SevenNet-l3i5 calculations in SevenNet 0.13.0 are run on 11 crystals that contain iridium, one at a time, until one shows a density of 8.75 g/cm³ within 0.50 g/cm³. The following table gives the mean atomic mass, already known, for each candidate.

| candidate | structure | mean atomic mass (u) |
|---|---|---|
| Al4NiAg2Ir | Pmm2 | 71.82 |
| ScIr2 | cubic Laves | 143.13 |
| TiIr7 | Fm-3m | 174.18 |
| CoIrRu | P3m1 | 117.41 |
| PtRhIr2 | I4/mmm | 170.61 |
| AlAgPtIr | P4mm | 130.54 |
| HfCo3Ir3As4 | Amm2 | 111.97 |
| GaIrO4 | I4_1md | 54.32 |
| LaIrGe | I4_1md | 134.59 |
| Mn2CoIrGe2 | P-6m2 | 84.38 |
| TiIrO4 | P2_1/c | 50.68 |

Earlier results for crystals that contain iridium show that those with a higher mean atomic mass mostly have a higher density. This guides the choice. The search starts with TiIr7, which yields 20.06 g/cm³. This is too high, so the next candidate has a lower mean atomic mass: TiIrO4, at 50.68 u. It gives 7.70 g/cm³. A straight line through the two latest results reaches the target at a mean atomic mass near 61.17 u. GaIrO4 has the closest mean atomic mass of the remaining crystals, 54.32 u, and yields 8.41 g/cm³. This crystal is the match, and the search concludes.